# Search for a target work function among films with (001) faces that contain germanium

We looked for a work function of 4.59 eV, within 0.03 eV, among 11 films with (001) faces that contain germanium. One candidate at a time was calculated with r2SCAN in VASP. For each candidate, the mean nearest-neighbour distance has been calculated previously. The values are collected below.

| candidate | crystal structure | film | mean nearest-neighbour distance (Å) |
|---|---|---|---|
| Ta3Si5Ge(001) | C2 | 6.6 Å | 2.5910 |
| TiTa2Si3Ge3(001) | C2 | 20.0 Å | 2.5950 |
| IrGe(001) | Pnma | 6.3 Å | 2.4528 |
| PtGe(001) | Pnma | 9.1 Å | 2.4837 |
| HfGe2(001) | Cmcm | 5.6 Å | 2.6279 |
| CoGe(001) | P2_13 | 6.9 Å | 2.3491 |
| PtGe2(001) | Pnnm | 4.4 Å | 2.4688 |
| HfTa2Ge6(001) | C222 | 20.5 Å | 2.6699 |
| TiSiGe(001) | P2/c | 8.4 Å | 2.4823 |
| BaPtGe(001) | P2_13 | 6.7 Å | 2.6141 |
| TiGe2(001) | Fddd | 13.1 Å | 2.6140 |

For films with (001) faces that contain germanium, earlier results indicate that the work function is mostly smaller where the mean nearest-neighbour distance is larger. The choice of candidates follows this trend.

1. TiGe2(001) was calculated first and gave a work function of 4.18 eV.
2. Since the value was below the target, we chose a crystal with a smaller mean nearest-neighbour distance. The choice was PtGe(001), at 2.4837 Å, which gave 4.78 eV.
3. The last result exceeded the target. We therefore moved to a larger mean nearest-neighbour distance and calculated Ta3Si5Ge(001) (2.5910 Å), obtaining 4.24 eV.

After three runs, no candidate met the search criterion. The values obtained, together with the selection rule, place the mean nearest-neighbour distance of the sought crystal between 2.4837 Å and 2.5910 Å. No remaining untested crystal has a mean nearest-neighbour distance in that range. The nearest value, 4.78 eV, was obtained for PtGe(001).